# Finding a wanted shear modulus among crystals that contain indium

Which of 12 crystals that contain indium has a shear modulus of 27.76 GPa, within 2.00 GPa? You calculate the shear modulus for one candidate at a time with MACE-MPA-0 in MACE. Previous calculations supply the formation energy of all candidates, listed below.

| candidate | formation energy (eV/atom) |
|---|---|
| ScInB2O6 (R32) | -2.696 |
| Ga2In3AsN4 (R3m) | -0.027 |
| Al2InBSb2AsP (Pm) | -0.006 |
| InNiCuAg (P4/mmm) | 0.034 |
| InAgPt2 (P4/mmm) | -0.300 |
| InP (wurtzite) | -0.227 |
| Y2GaInN4 (Pm) | -0.824 |
| InB3O6 (C2) | -2.358 |
| Ga3In3As5P (Cm) | -0.270 |
| ZnIn4CdO8 (F-43m) | -1.631 |
| GaInO3 (R32) | -1.818 |
| La2ScInO6 (R3) | -3.157 |

Past results for crystals that contain indium guide the search. In these crystals a higher formation energy mostly means a lower shear modulus. The first candidate is Y2GaInN4, and its shear modulus comes out as 37.92 GPa. That is too high, so the next candidate has a higher formation energy: InP, with -0.227 eV/atom. It gives 28.24 GPa. The value is close enough to 27.76 GPa, so this crystal is the answer.